Sought is the pressure that brings the volume per atom of ZrHf2O6 (I4/mmm) to 10.499 Å³, to within 0.020 Å³, as calculated with PBEsol in VASP. At settings other than 0, 4, 8 and 12 GPa, no runs are possible.

To begin, 8 GPa is tried, giving 10.345 Å³. Next step: 0 GPa, chosen because the value is too low and pressure lowers the volume per atom. This run gives 10.642 Å³.

A straight line through the last two runs reaches the target at about 3.9 GPa. The nearest available setting is 4 GPa, which gives 10.488 Å³. This is within the tolerance, so the search ends here.